### Which thickness of a hydrogen-capped film with (111) faces puts the ionisation energy of Si (diamond) where I want it

Question for this entry: at which thickness of a hydrogen-capped film with (111) faces does the ionisation energy of Si (diamond) come to 4.772 eV (within 0.006 eV)? I answer it with PBEsol runs in CP2K. Before these runs, the structures were relaxed with PBE. For this, I am restricted to runs at 9.5, 12.6, 15.8 and 19 Å.

At 12.6 Å the result is 4.708 eV. Below target. One run is not enough to choose a direction, so next is 15.8 Å, giving 4.671 eV.

Further from the target than before. On the other side, 9.5 Å gives 4.769 eV. Close enough to 4.772 eV. Search done.